At which strain along [001] under uniaxial stress does the density of Ga2Cd3Pt3 (Pmm2) reach 11.86 g/cm³, within 0.01 g/cm³? PBE calculations in GPAW 26.7.0 answer this. Calculations are available only at the following settings: -0.8, 0, +0.8 and +1.6 %.

At 0 %, the first run yields 11.89 g/cm³.

It is known that stretching a crystal usually lowers its density. As the value is too high, the search moves to +0.8 % and obtains 11.86 g/cm³.

This is within the tolerance, which ends the search after two runs.